Finding the biaxial strain in the (10-10) plane that gives In6As5N (P31m) a set volume per atom

The task was to find the biaxial strain in the (10-10) plane that brought the volume per atom of In6As5N (P31m) to 25.531 Å³, within 0.020 Å³. Calculations were done with GFN1-xTB in tblite 0.8.0. The search was limited to the settings for which runs were possible, namely -1, -0.5, 0, +0.5 and +1 %.

At -0.5 %, the first result was 25.410 Å³. 0 % came next and gave 25.521 Å³. It was chosen because the value had been too low and stretching a crystal usually gives it more volume. That result lay close enough to the target of 25.531 Å³, so no further runs were made.